Screening crystals of three elements for a crystal with a given formation energy

This section identifies a crystal among 11 crystals of three elements whose formation energy equals −0.82 eV/atom within 0.08 eV/atom. Each candidate is calculated in turn with PBE in Quantum ESPRESSO. We list the known mean atomic mass of the candidates below.

```
candidate  structure  mean atomic mass (u)
Au10SnBi          C2                191.45
AlInO3        I4/mcm                 37.96
LiVS3            R3c                 30.81
Hf3Ni2Si3       Cmcm                 92.14
CaPd2As2      I4/mmm                 80.55
Ti4NiCu5      P4/mmm                 56.79
Sc3InN4         R-3m                 38.21
VRuO3            R3c                 40.00
CoNi2Cu        P-6m2                 59.97
RbSrCl3         Cmcm                 55.89
CuPdSn2         Pnnm                101.85
```

Earlier results for crystals of three elements show that those with a higher mean atomic mass mostly have a higher formation energy, and this guides the choice of candidates.

1. Our first calculation, for RbSrCl3, gives −2.34 eV/atom.
2. To bring the value up, we move to Hf3Ni2Si3, which has a higher mean atomic mass (92.14 u). Its result is −0.87 eV/atom.

This makes it the crystal sought, and the search stops here.